At what pressure does the volume per atom of NbBiC2 (P6_3mc) reach 18.320 Å³, to within 0.040 Å³? Calculations with LDA in VASP answer the question. Only certain settings are open to the calculations here, namely 0, 0.5, 1 and 2 GPa.

Starting at 0 GPa, we obtain 18.568 Å³. So far the value is too high. Since pressure lowers the volume per atom, the next setting to try is 1 GPa, which gives 18.088 Å³. A linear estimate from the last two runs points to roughly 0.52 GPa, so the next run is at 0.5 GPa, the nearest available, giving 18.301 Å³. That is within the tolerance, so the search stops here.